Finding the pressure at which NaAuCl2 (Amm2) reaches a set mean nearest-neighbour distance

I want the pressure at which NaAuCl2 (Amm2) has a mean nearest-neighbour distance of 2.6423 Å, to within 0.0010 Å. The runs are PBEsol calculations in VASP. I can only run the calculations at 0, 1, 2 and 3 GPa.

First run at 2 GPa: 2.6381 Å. Pressure usually brings the atoms closer together. With the current value too low, that points me to 1 GPa, and the run there gives 2.6390 Å. Still short of the target in the same direction, so next is 0 GPa. Result: 2.6458 Å. Search finished with no setting inside the tolerance. 0 GPa and 1 GPa sit next to each other and their results enclose 2.6423 Å. The better of the two is 1 GPa, giving 2.6390 Å. A straight line through both results crosses 2.6423 Å at about 0.5 GPa.